To find the biaxial strain in the (001) plane for which the minimum direct gap of Na3IO (Pm-3m) is 2.011 eV (within 0.010 eV), I ran a series of WC calculations in FLEUR. Before these calculations, I relaxed all structures with PBE. Only -2.4, -1.2, 0, +1.2 and +2.4 % can be used as settings.

At 0 %, the first calculation yields 1.955 eV. The result falls short of the target, but from one run I cannot tell whether to increase or decrease the setting. A second run at +2.4 % gives 1.822 eV. A straight line through the last two runs reaches the target at about -1.0 %. The nearest available setting is -1.2 %, which gives 2.009 eV. This is within the tolerance of the target, so I stopped the search here.

The table below lists all runs described above, in the order in which I carried them out.

```
strain (%)  minimum direct gap (eV)
0                             1.955
2.4                           1.822
-1.2                          2.009
```